## Which of the crystals that contain molybdenum has the wanted shear modulus

The question is which of 12 crystals that contain molybdenum has a shear modulus of 94.15 GPa, within 4.00 GPa. The shear modulus is calculated for one candidate at a time with PBEsol in the unnamed code. The following table shows the formation energy of the candidates, as obtained in earlier calculations.

```
candidate	structure	formation energy (eV/atom)
TaIr2Mo5	P-4m2	-0.1738
HfMo3N4	P-6m2	-0.6683
NbCo4Mo	C2/m	-0.0023
Nb2Mo3	I4/mmm	-0.1248
TiMo2N	P4/nmm	-0.8723
Ta2WMoC4	Amm2	-0.2427
TiVMo2N4	P3m1	-1.0259
Ti3Mo3C2O4	P-3m1	-1.0227
VMoC2	R-3m	-0.2437
W2MoSi6	C2/m	-0.5017
PtIrMo6	Pm-3	-0.1035
Ta2MoN3	P-6	-0.9655
```

For crystals that contain molybdenum, earlier results suggest that a higher formation energy mostly goes with a lower shear modulus, and the choice of candidates follows this.

First candidate: W2MoSi6, with a shear modulus of 196.37 GPa. Above target. The next choice is NbCo4Mo, with a higher formation energy of -0.0023 eV/atom, giving 94.97 GPa. This is the crystal that was looked for, so the search ends here.